The search concerns which of 13 crystals that contain lutetium has a density of states near the Fermi level of 1.23 states/eV per atom to within 0.04 states/eV per atom. Candidates are evaluated one by one using PBEsol in SIESTA 5.4.2.

Values of the mean nearest-neighbour distance from earlier calculations are given below for all candidates.

| candidate | mean nearest-neighbour distance (Å) |
|---|---|
| LiLu2Pt (Heusler) | 2.937 |
| LuTe (NiAs type) | 3.001 |
| LuN2 (fluorite) | 2.298 |
| LuRh2 (cubic Laves) | 2.760 |
| Sr2LuVO6 (P4/mmm) | 2.111 |
| LuAl2GaO6 (P4/mmm) | 1.976 |
| LuGa5Co (P4/mmm) | 2.567 |
| BaLu2Zr (P-6m2) | 3.262 |
| LuB2 (P6/mmm) | 2.105 |
| LuAl2InO6 (P4/mmm) | 1.987 |
| LuGa3 (Cu3Au type) | 2.933 |
| Lu2Pd2Sn (P4/mbm) | 2.805 |
| LuTiSO6 (P312) | 1.846 |

For crystals that contain lutetium, it is known from earlier results that the density of states near the Fermi level is mostly higher where the mean nearest-neighbour distance is larger. This relation is applied when candidates are chosen.

The search begins with LuGa5Co, for which a density of states near the Fermi level of 0.27 states/eV per atom is calculated. Since this result is too low, a crystal with a larger mean nearest-neighbour distance is selected next: BaLu2Zr, with 3.262 Å, which gives 1.19 states/eV per atom. With this value, the target of 1.23 states/eV per atom is reached, and this crystal was taken as the answer after two runs.